Calculations with r2SCAN+D3(BJ) in the unnamed code are used, one candidate at a time, to find which of 14 crystals that contain aluminium has a band gap of 1.81 eV to within 0.10 eV. For each candidate, the formation energy is already known from earlier calculations and is given in the following table.

| candidate | formation energy (eV/atom) |
|---|---|
| ScAlGa2In4N8 (C2) | −0.6472 |
| YAl4N5 (C2/m) | −1.4418 |
| Al3PN2 (Amm2) | −0.3518 |
| Al2InN3 (Cmc2_1) | −1.1591 |
| YAl3O6 (R3) | −3.4157 |
| AlGa2As3 (P3m1) | −0.4983 |
| Mg2AlAgS4 (I-42m) | −1.3428 |
| Al2In2As3P (Amm2) | −0.4853 |
| Ta2Al5Pt (P4/mmm) | −0.3212 |
| AlGa2Tl3Se3S3 (Cm) | −0.5036 |
| AlGa3In2N6 (C2/m) | −0.2801 |
| Ca2Al2Se5 (P-3m1) | −1.5364 |
| ZrAl3 (I4/mmm) | −0.5389 |
| Al3Ga2InP6 (P31m) | −0.5864 |

Within crystals that contain aluminium, earlier results show that the band gap is mostly smaller where the formation energy is higher. This tendency guides the selection.

With AlGa3In2N6 as the first candidate, the result is 1.47 eV.

Next comes Al2In2As3P, chosen for its lower formation energy of −0.4853 eV/atom because the last result was too low, and it yields 1.45 eV.

With Al2In2As3P, the result departs from the target rather than approaching it, so formation energy does not account for everything. The search proceeds. With the value too low, Al3Ga2InP6 follows, having a lower formation energy of −0.5864 eV/atom. It gives 1.86 eV.

The tolerance is satisfied, which identifies this crystal as the one the search was looking for.